# Tuning the lattice parameter a of CsAuO (I4/mmm) by share of Au replaced by Ag

Runs with PBEsol in the unnamed code search for the share of Au replaced by Ag that brings the lattice parameter a of CsAuO (I4/mmm) to 10.0963 Å, within 0.0030 Å. At 0, 25, 50, 75 and 100 % a run is possible, and at no other setting.

Starting at 100 % yields 10.1389 Å. Already at an end of the range, the first run gave a value that is too high. That leaves settings on one side only. Next is 75 %, which gives 10.1230 Å. The last two results, joined by a straight line, point to about 33 %. At 25 %, the closest setting, the value is 10.1015 Å. The last step went the right way but not far enough. Next comes 0 %, further on. It gives 10.0886 Å. No setting hits the target. 0 % and 25 % are neighbours, and 10.0963 Å lies between their results, but neither result is within the tolerance. Closest is 25 %, with 10.1015 Å. A straight line between the two reaches 10.0963 Å at about 15 %.